This part of the report searches 10 crystals that contain fluorine for one with a band gap of 1.21 eV, within 0.30 eV, and the band gap of each candidate is calculated in turn with PBEsol in the unnamed code. Each candidate is listed below together with its mean atomic mass, which was known in advance.

| candidate | structure | mean atomic mass (u) |
|---|---|---|
| CaSnF6 | Fm-3m | 34.10 |
| Cs2RbCuF6 | Fm-3m | 52.88 |
| KMgF3 | Cmmm | 24.08 |
| WF2 | rutile | 73.95 |
| Rb2LiAsF6 | Fm-3m | 36.68 |
| Zn3Sb4O6F6 | I-43m | 47.01 |
| CaF3 | I4/mmm | 24.27 |
| LaF3 | P6_3/mmc | 48.98 |
| H3CF | P2_1/c | 6.81 |
| ScOF | P2_1/c | 26.65 |

Among crystals that contain fluorine, previous results suggest that when the mean atomic mass is higher, the band gap is mostly smaller, so this relation was used to select candidates. I started with ScOF, and its band gap comes out as 4.56 eV. Because the last result is too high, LaF3 was taken next, as its mean atomic mass of 48.98 u is higher, and the calculation gives 6.03 eV. Against the rule of thumb, LaF3 moved the result further from the target, which shows that the mean atomic mass alone does not decide the outcome, and the search goes on. Since the result is too high, I chose a crystal with a higher mean atomic mass next, namely WF2 (73.95 u), and it gives 0.00 eV. This is too low, so the next candidate should have a lower mean atomic mass: Cs2RbCuF6, with a mean atomic mass of 52.88 u, which gives 1.10 eV. Since this result lies within the tolerance, this crystal is the one being looked for, and the search was complete after four runs.